Finding the strain along [110] under uniaxial stress that gives Al2AsP (P-4m2) a target volume per atom

The aim of this search is to find the strain along [110] under uniaxial stress at which the volume per atom of Al2AsP (P-4m2) reaches 21.85 Å³, within 0.01 Å³. Each run is a MACE-MPA-0 calculation in MACE. Only the settings -1.5, -1, -0.5 and 0 % can be computed.

A first run is made at 0 %. It gives 21.94 Å³. Because stretching a crystal usually gives it more volume, and the value so far is too high, the workflow moves to −1 %. This run gives 21.88 Å³. From the last two runs, a linear estimate puts the target at about −1.50 %. The run is made at −1.5 %, the nearest available setting, and gives 21.85 Å³. This value matches 21.85 Å³ within the tolerance, which ends the search.